Which of the crystals of three elements reaches the wanted minimum direct gap

Among 12 crystals of three elements, the one with a minimum direct gap of 2.80 eV, within 0.10 eV, was sought by calculating one candidate after another with HSE06 in VASP. The calculations start from structures that had already been relaxed with r2SCAN. The candidates are listed below together with their mean atomic mass, known in advance.

```
candidate,structure,mean atomic mass (u)
LiGaC,half-Heusler,29.56
MgZnS2,I-42d,38.45
MgIn2Se4,I-42m,81.40
ScGaN2,C2/m,35.67
Sn2AsP,R3m,85.83
In3As2P,Cmc2_1,87.55
Sc4GeO8,C2/m,29.27
ZnBeSe2,Pmn2_1,58.08
ZnCd5O6,P-3m1,60.29
Hf2N2O,C2/c,80.20
Ge8Se5S3,C2/m,67.00
SrCa2Sb2,P-3m1,82.26
```

Earlier results for crystals of three elements show that those with a higher mean atomic mass mostly have a smaller minimum direct gap, and this guided the choice of candidates.

Sn2AsP is taken first, and its minimum direct gap comes to 1.75 eV.

Since the result lies below the target, the next candidate has a lower mean atomic mass. It is Ge8Se5S3, at 67.00 u, and it gives 0.15 eV.

With Ge8Se5S3, the value moves away from the target rather than toward it, so the mean atomic mass cannot be the whole story. The search therefore continues. As the result falls short of the target, Sc4GeO8, with a lower mean atomic mass of 29.27 u, is calculated next and gives 5.32 eV.

To bring the value down, the search moves to a higher mean atomic mass and takes ZnCd5O6 (60.29 u), which gives 1.06 eV.

As the result falls short of the target, ScGaN2, with a lower mean atomic mass of 35.67 u, is calculated next and gives 2.55 eV.

Drawing a straight line through the last two points gives a mean atomic mass of roughly 31.54 u for the target, and the nearest remaining candidate, LiGaC (29.56 u), yields 2.84 eV.

This crystal meets the target within the tolerance and ends the search.